Tuning the uniaxial stress of Hf3NbO8 (Cmmm) through the strain along [001] under uniaxial stress

For Hf3NbO8 (Cmmm), we look for the strain along [001] under uniaxial stress that brings the uniaxial stress to -2.904 GPa, allowing a tolerance of 0.400 GPa. Each run is an r2SCAN calculation in the unnamed code. We are restricted here to a fixed set of settings, namely -2, -1, +1 and +2 %.

At -2 %, the first calculation yields -3.931 GPa. We know that more stretching needs more tensile stress. With the current value too low, this points to -1 % as the next setting, and the run there gives -1.988 GPa. At this point the search stops. The results for -2 % and -1 %, two adjacent settings, enclose the target of -2.904 GPa, but neither is within the tolerance, and no setting lies between them. Of the two, -1 % comes closest with -1.988 GPa. Interpolating linearly, one would expect the target near -1.5 %.